## Dependence of the volume per atom of ZnCu (CsCl type) on biaxial strain in the (111) plane

The biaxial strain in the (111) plane at which the volume per atom of ZnCu (CsCl type) reaches 12.84 Å³, within 0.04 Å³, is sought by calculations with MACE-MPA-0 in MACE. No settings other than -2, -1, 0, +1 and +2 % can be used for runs.

The first run, at +2 %, gives 13.42 Å³. The value obtained so far is too high. Since stretching a crystal usually gives it more volume, 0 % was run next, and 13.01 Å³ was obtained.

A straight line through the last two runs reaches the target at about −0.8 %. The nearest available setting, −1 %, gives 12.82 Å³. The target of 12.84 Å³ is thereby met within the tolerance. No further runs are needed.